I searched for the share of C replaced by B that gave LiC6 (P6/mmm) a distance to the site's neighbours of 1.488 Å within 0.002 Å, calculating each setting with PBE+D3(BJ) in CP2K 2026.2. Runs were possible at 0, 2.78, 5.56 and 8.33 % and at no other settings.

The starting point was 5.56 %, and the run there gave 1.493 Å. Too high, and one point was not enough to know the direction. A second run at 2.78 % gave 1.488 Å. Since that was close enough to 1.488 Å, no further runs were needed.